Target: a volume per atom of 27.052 Å³, give or take 0.600 Å³. Candidates: 10 crystals that contain zinc. Method: MACE-MPA-0 in MACE 0.3.16, one crystal per run.

For each candidate we already have the mean atomic mass:

```
candidate      structure  mean atomic mass (u)
TiZnCu2S4            I-4                    46
ZnAgN       half-Heusler                    62
Zn2TeSe            P-4m2                    84
Mg6ZnCdO8           C2/m                    28
Zn2PdPtO4           R-3m                    62
MgZn3O4               Cm                    36
Mg3ZnS4            P-43m                    33
MgTiZnSnO6            R3                    35
ZnHg2Se3            P3m1                   117
MgZn2Cu2O5           R3m                    36
```

For crystals that contain zinc, earlier results point one way: a higher mean atomic mass mostly comes with a larger volume per atom. The choice of candidate follows this.

We start with MgZn2Cu2O5, which gives 12.152 Å³. Too low, so we go to a higher mean atomic mass: Zn2TeSe (84 u), which gives 26.748 Å³. That fits, so the search stops with this crystal after two runs.